This brief seeks the biaxial strain in the (0001) plane that brings the volume per atom of AlAg (WC type) to 16.329 Å³ within 0.030 Å³, using PBEsol in VASP. No settings other than -2, -1, 0, +1 and +2 % are available for calculation.

At 0 %, the first result is 16.178 Å³. So far the value is too low. It is known that stretching a crystal usually gives it more volume. Accordingly, +1 % is tried next and gives 16.348 Å³. The result is close enough to the target, and no further runs are needed. Between the runs, exactly 16.329 Å³ corresponds to about +0.89 % by interpolation.